Finding a set substitution energy among germanium-doped crystals

Which of 10 germanium-doped crystals has a substitution energy of 1.25 eV, within 0.06 eV? Runs with PBE+D3(BJ) in GPAW test one candidate at a time.

The candidates and their change in volume per atom, as known from earlier calculations, are as follows.

```
candidate   crystal structure                                                                 defect  change in volume (%)
GaSe                    P-6m2                                             Ge-doped, cell of 32 atoms                  0.73
GaTe                 P6_3/mmc                                             Ge-doped, cell of 32 atoms                  0.02
Ga4Te2SeS                P3m1                                             Ge-doped, cell of 32 atoms                  0.47
Al3Ga5Se8                P3m1                                             Ge-doped, cell of 48 atoms                  0.31
Ga2SeS                   P3m1                                             Ge-doped, cell of 32 atoms                  0.62
Bi2Sb2Te5S                 Cm                                             Ge-doped, cell of 30 atoms                 -1.46
Ga3InSe2S2               P3m1                                             Ge-doped, cell of 32 atoms                 -0.54
GaS                  P6_3/mmc  Ge-doped, −2.25% biaxial strain in the (0001) plane, cell of 32 atoms                  0.00
VSbS4                   P-6m2                                             Ge-doped, cell of 24 atoms                 -4.08
SnSe2               CdI2 type                                             Ge-doped, cell of 27 atoms                 -1.22
```

For germanium-doped crystals, earlier results link change in volume per atom and substitution energy. A larger change in volume per atom mostly comes with a higher substitution energy. The choice below follows this.

The first candidate, Ge-doped SnSe2, gives 0.80 eV. Too low. So the next candidate has a larger change in volume per atom. This is Ge-doped GaS, at 0.00 %. Result: 1.80 eV. A linear estimate places the target near a change in volume per atom of -0.67 %. The next candidate is Ge-doped Ga3InSe2S2 (-0.54 %), the closest of those remaining, with a result of 1.35 eV. Result: no match found. The target was 1.25 eV. The search rule and the completed runs place the expected change in volume per atom between -1.22 % and -0.54 %. None of the remaining candidates falls in that interval. Closest value: 1.35 eV, for Ge-doped Ga3InSe2S2.